The question: which of 12 crystals of space group I4mm has a volume per atom of 13.816 Å³, within 0.300 Å³? We calculate the volume per atom with PBE in VASP, one candidate at a time.

Each candidate's mean atomic mass is known in advance, and the table lists it.

| candidate | mean atomic mass (u) |
|---|---|
| SnAs | 96.82 |
| Mn4Fe3Co4Ni4Cu | 57.58 |
| YInBN3 | 42.76 |
| VW4Si9Ge | 74.11 |
| AlCoNi | 48.20 |
| TaNbW3 | 165.08 |
| CoNiPd | 74.68 |
| Fe2NiNO | 40.08 |
| Fe2Co2Pd3 | 78.40 |
| BaGaNi2Si | 70.50 |
| LaNi2SiPb | 98.32 |
| Sr3ZrMoO7 | 46.84 |

Earlier results for crystals of space group I4mm show that those with a higher mean atomic mass mostly have a larger volume per atom. We use this to guide the choice.

First up is Mn4Fe3Co4Ni4Cu, with a volume per atom of 11.841 Å³.

Below the target, so we choose VW4Si9Ge, whose mean atomic mass of 74.11 u is higher, and obtain 13.694 Å³.

Close enough to 13.816 Å³. This crystal is the one we were after.